Target: a change in volume per atom of 0.40 %, within 0.09 %. Candidates: 14 tantalum-doped crystals. Each is calculated in turn with r2SCAN+D3(BJ)-ATM in the unnamed code. Earlier calculations give the distance to the site's neighbours of each candidate:

| candidate | crystal structure | defect | mean distance to neighbours (Å) |
|---|---|---|---|
| ZnS | zinc blende | Ta-doped, cell of 54 atoms | 2.407 |
| HfW2O8 | P-3m1 | Ta-doped, cell of 33 atoms | 1.846 |
| InN | wurtzite | Ta-doped, cell of 36 atoms | 1.963 |
| CuInS2 | I-42d | Ta-doped, cell of 32 atoms | 2.388 |
| KNbO3 | Amm2 | Ta-doped, cell of 40 atoms | 2.005 |
| Ge2SnO6 | C2 | Ta-doped, cell of 36 atoms | 1.848 |
| CdTe | zinc blende | Ta-doped, cell of 32 atoms | 2.734 |
| Ga2O3 | C2/m | Ta-doped, cell of 40 atoms | 1.954 |
| WMo3S8 | Cm | Ta-doped, cell of 48 atoms | 2.438 |
| NbSiC2 | P3m1 | Ta-doped, cell of 32 atoms | 2.055 |
| Sr2ZnMoO6 | I4/m | Ta-doped, cell of 40 atoms | 1.974 |
| LaVO4 | P2_1/c | Ta-doped, cell of 24 atoms | 1.857 |
| Hf3Te2S4 | P3m1 | Ta-doped, cell of 36 atoms | 2.512 |
| LiNbO3 | R-3 | Ta-doped, cell of 40 atoms | 2.000 |

For tantalum-doped crystals, earlier results indicate that the change in volume per atom is mostly smaller where the distance to the site's neighbours is larger. The search uses this to decide which candidate to try.

Starting with Ta-doped ZnS gives a change in volume per atom of 0.97 %. Too high, so the search moves to a larger distance to the site's neighbours. Ta-doped Hf3Te2S4 has 2.512 Å and gives -1.24 %. The last two results, joined by a straight line, point to a distance to the site's neighbours of about 2.434 Å. Ta-doped WMo3S8, at 2.438 Å, is the closest left. It gives -0.26 %. Status: no match. Expected distance to the site's neighbours range: 2.407 Å to 2.438 Å, from the results so far and the search rule. Untried candidates in this range: none. Closest result: Ta-doped ZnS, with 0.97 %.